### Biaxial strain in the (001) plane required for a given volume per atom of Cd5HgS6 (Cm)

At which biaxial strain in the (001) plane does the volume per atom of Cd5HgS6 (Cm) come to 25.317 Å³, within 0.020 Å³? Calculations with PBEsol, performed in VASP, are used to answer this. Calculations are available only at the following settings: 0, +0.5, +1 and +1.5 %.

The first run, at 0 %, gives 24.922 Å³.
At this stage the result is too low. It is known that stretching a crystal usually gives it more volume. The search therefore moves to +1 %, where the value is 25.191 Å³.
From a straight line through the previous two points, the target should be reached at roughly +1.47 %. The next run, at +1.5 %, gives 25.326 Å³.
The result agrees with the target of 25.317 Å³ within the tolerance, so no further runs are needed.

The runs described above are listed below in the order in which they were made.

| strain (%) | volume per atom (Å³) |
|---|---|
| 0 | 24.922 |
| 1 | 25.191 |
| 1.5 | 25.326 |